The question for this entry: at which pressure does the mean nearest-neighbour distance of NbAlAs2Cl2 (P2/m) reach 2.5110 Å, within 0.0020 Å? We answer it with r2SCAN+D3(BJ) calculations in VASP 6.6.1. The setup allows runs at 0, 2, 4 and 8 GPa and at nothing in between.

The first run, at 0 GPa, gives 2.5272 Å. Our last value was too high, and since pressure usually brings the atoms closer together, we know where to look next. The run at 4 GPa gives 2.5097 Å.

The run at 4 GPa gives 2.5097 Å, within tolerance. We needed two runs to get there. The setting that would give exactly 2.5110 Å lies, by interpolation, near 3.70 GPa.